## Value of the biaxial strain in the (0001) plane for a chosen band gap in MoS2 (R3m)

The task is to find the biaxial strain in the (0001) plane at which MoS2 (R3m) has a band gap of 1.11 eV, within 0.01 eV, using G0W0@PBE in VASP. All structures come from an earlier relaxation with PBE+D3(BJ). Calculations are available only at the following settings: -1.5, -0.75, 0, +0.75 and +1.5 %.

The search begins at 0 %, with a result of 1.14 eV. Since the value is too high and its trend unknown, a second run is made at −1.5 %. It yields 1.19 eV. By a linear estimate, the target lies at about +0.90 %. The next run uses the nearest available setting, +0.75 %, and gives 1.11 eV. The value falls inside the tolerance around the target, 1.11 eV, and the search ends.